Looking for the thickness of a hydrogen-capped film with (010) faces that gives SiGe (Ama2) an ionisation energy of 4.607 eV (within 0.030 eV). Using PBE in VASP 6.6.1. Note on geometry. Relaxed earlier with PBEsol, a different method. Settings are limited to 5.5, 11.1, 16.6 and 22.2 Å. Other values cannot be run.

First calculation at 11.1 Å gives 4.764 eV. Value too high so far. Direction unknown, so tried 22.2 Å. Got 4.507 eV. Between 11.1 Å and 22.2 Å, then. Ran 16.6 Å. Result: 4.591 eV. This is within the tolerance of the target. The search ends.